Which pressure gives MgTe (wurtzite) the required change in volume per atom

The task is to find the pressure at which the change in volume per atom of MgTe (wurtzite) reaches -4.622 %, within 0.300 %. PBEsol calculations in VASP provide the answer. The available runs cover 1, 2, 3 and 4 GPa and no settings in between.

The first run, at 4 GPa, gives -8.681 %. The first run takes the outermost setting and undershoots the target. With settings available on one side only, 3 GPa comes next and produces -6.851 %.

From the last two runs, a linear estimate gives about 1.8 GPa. The closest setting is 2 GPa, and it gives -4.827 %. The result lies within the tolerance, which ends the search after three runs.